**Target minimum direct gap for RbAlO2 (Fd-3m): search over biaxial strain in the (001) plane**

The aim is to find the biaxial strain in the (001) plane at which RbAlO2 (Fd-3m) has a minimum direct gap of 3.31 eV, to within 0.01 eV. Calculations use PBEsol in Quantum ESPRESSO 7.5. The setting can take the values 0, +0.8, +1.6 and +2.4 %, and runs at intermediate settings are not possible.

A first run at +2.4 % yields 3.22 eV. Run one was made at the edge of the available settings. Its value was too low, which leaves settings on one side only. Setting +0.8 % comes next and gives 3.33 eV.

The target lies between the results at +0.8 % and +2.4 %, so we run at +1.6 %, which lies between them. It gives 3.27 eV. Between the neighbouring settings +0.8 % and +1.6 %, the result passes 3.31 eV, but neither setting lands within the tolerance. The best available is +0.8 %, which gives 3.33 eV. Interpolating linearly between the two results gives an estimate of about +1.07 %.